Selecting from crystals of space group P4/mmm by minimum direct gap

The target is a minimum direct gap of 5.89 eV, with a tolerance of 0.10 eV. We compute candidates from 11 crystals of space group P4/mmm one after the other, using r2SCAN in GPAW 26.7.0. We take the formation energy of each candidate from earlier calculations and collect it in the table below.

| candidate | formation energy (eV/atom) |
|---|---|
| K2PdCl4 | -1.6193 |
| SrZr2PbO6 | -3.1151 |
| ZrTi2Pb3O9 | -2.5405 |
| YInF6 | -3.5788 |
| GePb3S4 | -0.5063 |
| K2PdF4 | -2.3665 |
| BaSr2Sn3O9 | -2.4559 |
| Pb2SeS | -0.6677 |
| NaLaZr2O6 | -3.4416 |
| Ti2SnPb3O9 | -2.1783 |
| K2PdBr4 | -1.4553 |

Among crystals of space group P4/mmm, a higher formation energy has mostly gone together with a smaller minimum direct gap in earlier results, and the search makes use of this.

1. The first candidate is NaLaZr2O6, and its minimum direct gap comes out as 3.91 eV.
2. Since the result is too low, we go to a lower formation energy: YInF6, at -3.5788 eV/atom, gives 5.86 eV.

For YInF6 the value is 5.86 eV, close enough to 5.89 eV. The search takes two runs.